## Adjusting the strain along [001] under uniaxial stress to set the uniaxial stress of YAlO3 (Pnma)

We determine, through calculations with PET-OMat-S in UPET, the strain along [001] under uniaxial stress at which the uniaxial stress of YAlO3 (Pnma) equals -5.541 GPa within 0.600 GPa. Only the settings -2, -1, +1 and +2 % were available for the calculations, and any answer must be drawn from them.

We begin at +1 %, which yields 2.863 GPa.

The value so far was too high. Because more stretching needs more tensile stress, the next run used -1 %, which gave -2.737 GPa.

The straight line through the two latest points crosses the target at about -2.0 %, and the nearest available setting, -2 %, yields -5.447 GPa.

The value is therefore acceptable, and the search concludes after three runs in total.